### Identifying, among crystals that contain gallium, a crystal with the required band gap

Among 10 crystals that contain gallium, we seek one whose band gap is 6.46 eV within 0.10 eV, calculating candidates one by one with PBE0@PBE in GPAW 26.7.0. The calculations start from structures that had been relaxed with PBEsol. The candidates, together with their mean atomic mass, already known, are set out below.

| candidate | structure | mean atomic mass (u) |
|---|---|---|
| YAlGaInO6 | R3 | 39.6 |
| GaInO3 | P6_3/mmc | 46.5 |
| Ga3P2N | Cc | 47.5 |
| Al3Ga3AsP5 | Cm | 43.3 |
| AlGaO3 | R3c | 28.9 |
| Ga2O3 | Cmcm | 37.5 |
| SrGa2O4 | Cc | 41.6 |
| MgGaInO4 | R3m | 39.0 |
| Al2GaP3 | C222 | 36.1 |
| Ga2In3N5 | Cm | 55.4 |

The choice is guided by earlier results for crystals that contain gallium, in which the band gap is mostly smaller where the mean atomic mass is higher.

For GaInO3, the first crystal calculated, the band gap is 3.86 eV. The value lies below the target, and Al2GaP3, whose mean atomic mass of 36.1 u is lower, is tried next. The result is 2.91 eV. The calculation for Al2GaP3 runs counter to the rule of thumb and takes the result further from the target. Clearly, the mean atomic mass is not the whole story, and the search continues. Being too low, the result points towards a lower mean atomic mass. The choice falls on AlGaO3 (28.9 u), which gives 6.44 eV. The target of 6.46 eV is matched to within the tolerance, and the search among the crystals stops here.